The aim is the strain along [110] under uniaxial stress at which GaAs (zinc blende) has a uniaxial stress of -1.09 GPa, to within 0.20 GPa. Calculations use PET-OMAD-S in UPET. Runs are restricted to -2.4, -1.2, +1.2 and +2.4 %, and the search is confined to these settings.

The search begins at -2.4 %, with a result of -2.52 GPa. It is known that more stretching needs more tensile stress. Because the current value is too low, the next run used -1.2 % and obtained -1.22 GPa. Since the result is within the tolerance, the search ends.